Take GaAs (wurtzite). We change its strain along [0001] under uniaxial stress until the volume per atom is 23.580 Å³, within 0.030 Å³. The calculations are AM05, done in SIESTA. There are runs at 0, +1.2, +2.4 and +3.6 %. Those are the only settings we can use.

Start with 0 %. The value comes out at 23.201 Å³. The value came out too low. What we know is that stretching a crystal usually gives it more volume. So +1.2 % is the sensible next step. It gives 23.394 Å³. Use the last two points for a linear estimate. That gives about +2.4 %. The available setting nearest to it is +2.4 %, with 23.596 Å³. This is close enough to 23.580 Å³. We are done, after three runs.